One by one, 10 crystals of space group P4/mmm that contain tungsten can be calculated with PBEsol in VASP. The question is which of them has a longitudinal speed of sound of 4.784 km/s, within 0.100 km/s.

From earlier calculations, the mean nearest-neighbour distance of each candidate is already known:

```
candidate  mean nearest-neighbour distance (Å)
Co2AgW                                  2.5642
Ti2NiW                                  2.6449
Ta3W                                    2.7952
VWSi4                                   2.5409
ReWO6                                   1.8839
Al5CuWMo                                2.6551
Al5CuRuW                                2.6164
WSO2                                    2.0118
W3MoO12                                 1.9003
Al5RhW2                                 2.6908
```

Among crystals of space group P4/mmm that contain tungsten, a larger mean nearest-neighbour distance has mostly gone with a lower longitudinal speed of sound in earlier results, and the search uses this to pick candidates.

First up is W3MoO12, which gives 8.054 km/s. Since the result is too high, the search turns to Ta3W, whose mean nearest-neighbour distance is larger at 2.7952 Å. Its result is 4.351 km/s. A straight line through the last two results puts the target at a mean nearest-neighbour distance of about 2.6906 Å. Of the crystals left, Al5RhW2 comes nearest, at 2.6908 Å, and gives 5.678 km/s. With a target of 4.784 km/s, the search comes up empty. Judging by the results and the rule that shaped the search, a suitable crystal would need a mean nearest-neighbour distance between 2.6908 Å and 2.7952 Å. Among the candidates not yet tried, none lies in that band. The nearest result remains that of Ta3W, at 4.351 km/s.